A density of states near the Fermi level of 0.761 states/eV per atom, within 0.020 states/eV per atom, is sought among 8 crystals that contain iodine. Candidates are calculated one after another with optB88-vdW in SIESTA 5.4.2. The geometries come from an earlier relaxation with rev-vdW-DF2.

The mean atomic mass is already available for each candidate. It is shown in the table.

```
candidate        mean atomic mass (u)
WSbI (P-6m2)                   144.17
WAsI (P-6m2)                   128.55
NbSbI (P-6m2)                  113.86
Cr2SeI2O (Pmm2)                 75.46
VAsI (P-6m2)                    84.25
MoSbI (P-6m2)                  114.87
RuAsI (P-6m2)                  100.96
MoAsI (P-6m2)                   99.26
```

Earlier results for crystals that contain iodine show that those with a higher mean atomic mass mostly have a higher density of states near the Fermi level. This trend guided the choice of candidates. The first calculation, for RuAsI, gives 1.167 states/eV per atom. The value is too high. The search moves to a lower mean atomic mass. Cr2SeI2O, with 75.46 u, gives 0.420 states/eV per atom. A straight line through the last two results puts the target at a mean atomic mass of about 87.10 u. Of the remaining candidates, VAsI comes nearest, with 84.25 u. It gives 0.601 states/eV per atom. A straight line through the two latest results points to a mean atomic mass near 92.02 u. MoAsI has a mean atomic mass of 99.26 u, the closest among those left. The result is 1.002 states/eV per atom. Of the values computed in four runs, the one for VAsI (0.601 states/eV per atom) came closest. By those results and the search rule, the wanted crystal should have a mean atomic mass between 84.25 u and 99.26 u. No untried candidate falls there, so the search ends without a result.